Question: which of 13 crystals that contain sulfur has a band gap of 3.182 eV, within 0.100 eV? The band gap is calculated with r2SCANh in VASP 6.6.1, one candidate at a time. The crystal structures were relaxed beforehand with a different method, r2SCAN.

The mean atomic mass is known for all of them. It is listed below.

| candidate | mean atomic mass (u) |
|---|---|
| CuInS2 (P-4m2) | 61 |
| TlAgS (Pnma) | 115 |
| Ga2CuAsS2 (I-4m2) | 57 |
| YTlS2 (R-3m) | 89 |
| Zn2Cd2TeS3 (P3m1) | 72 |
| ZnS (R3m) | 49 |
| CdS (zinc blende) | 72 |
| KInP2S7 (C2) | 40 |
| Sn2Sb2Te3S2 (Cm) | 103 |
| MgCdS2 (P-4m2) | 50 |
| Ag3AsS4 (I-42m) | 66 |
| Ge2PbS3 (Immm) | 75 |
| ZrSnSe2S2 (Cm) | 72 |

In crystals that contain sulfur, the band gap is mostly smaller where the mean atomic mass is higher. Earlier results show this, and we use it to choose.

The first candidate is CuInS2. Its band gap comes out at 1.005 eV. The last result is too low. So a crystal with a lower mean atomic mass is next: KInP2S7, with 40 u. It gives 3.190 eV. This crystal matches the target 3.182 eV. The search stops after two runs.